**Which of the crystals that contain silicon has the wanted minimum direct gap**

Calculations in SIESTA with LDA give the minimum direct gap of one candidate at a time. The search covers 14 crystals that contain silicon. The target is 6.0 eV, within 0.2 eV. The geometry was not relaxed here. That step used PBEsol beforehand. The table lists the known mean atomic mass of each candidate:

```
candidate   structure  mean atomic mass (u)
Si2GeSnO8        P2/m                 31.29
Si3Ge2Sn         Imm2                 58.04
ZnSiN2           R-3m                 30.37
SiGeO4        P-42_1m                 27.45
SiGe5            P2/m                 65.21
Si7Ge5             Cm                 46.65
SiGeO4          I-4m2                 27.45
Hf2SiGeO8       P-4m2                 48.81
ZrHfSiO6           P2                 43.75
TiSi3O8          P3m1                 21.68
Si9Ge5           Imm2                 43.99
SiP2O7         P6_3/m                 20.20
Na2SiSnCO7     P2_1/m                 26.40
Ba2SiO4          Pnma                 52.39
```

Among crystals that contain silicon, a higher mean atomic mass mostly goes with a smaller minimum direct gap. Earlier results show this. We use it to pick the next candidate.

We start with Si9Ge5. The result is 0.2 eV. Below target, so the search turns to a lower mean atomic mass. SiP2O7 has 20.20 u and gives 6.0 eV. That is close enough to 6.0 eV. The search ends after two runs.